For Sn2SeS3 (Cm), we need the biaxial strain in the (100) plane at which its mean nearest-neighbour distance comes to 2.583 Å within 0.002 Å. We find it with r2SCAN+D3(BJ) runs in the unnamed code. We can run at -1.5, -0.75, 0, +0.75 and +1.5 % only.

The first run, at 0 %, gives 2.591 Å. Next comes −0.75 %, chosen because stretching a crystal usually moves its atoms apart and the value so far is too high. This run gives 2.584 Å. This lies within the tolerance of the target, so the search ends after two runs.